Using HSE06+D3(BJ) in VASP 6.6.1, we went through 11 films with (110) faces one candidate at a time, looking for one with an electron affinity of 2.3 eV, within 0.1 eV. The crystal structures had been relaxed with PBE before these calculations. Each candidate's band gap is already available from earlier calculations, and we list these values here.

| candidate | crystal structure | film | band gap (eV) |
|---|---|---|---|
| AlAs(110) | zinc blende | 12.2 Å | 1.718 |
| InAs(110) | zinc blende | 8.7 Å | 1.399 |
| CsCl(110) | rock salt | 22.5 Å | 5.339 |
| InSb(110) | zinc blende | 4.7 Å | 1.679 |
| Al5As3P2(110) | – | 10 Å, P at the surface | 1.458 |
| Al5Sb2As3(110) | – | 10 Å, Sb at the surface | 0.888 |
| KBH4(110) | F-43m | 7.1 Å | 6.169 |
| CuCl(110) | zinc blende | 9.6 Å | 2.701 |
| HgSe(110) | zinc blende | 6.6 Å | 1.390 |
| SrTe(110) | rock salt | 9.5 Å | 2.514 |
| LuN(110) | rock salt | 10.1 Å | 1.559 |

In earlier results for films with (110) faces, candidates with a larger band gap mostly had a smaller electron affinity, so we let the band gap steer the search.

The search starts with Al5As3P2(110), which gives 4.4 eV. Being above the target, this calls for a candidate with a larger band gap. CsCl(110), at 5.339 eV, gives 1.1 eV. This is too low, so we turn to a crystal with a smaller band gap: SrTe(110), whose band gap is 2.514 eV. It gives 2.3 eV. This meets the target of 2.3 eV within the tolerance, so the search ends with this crystal.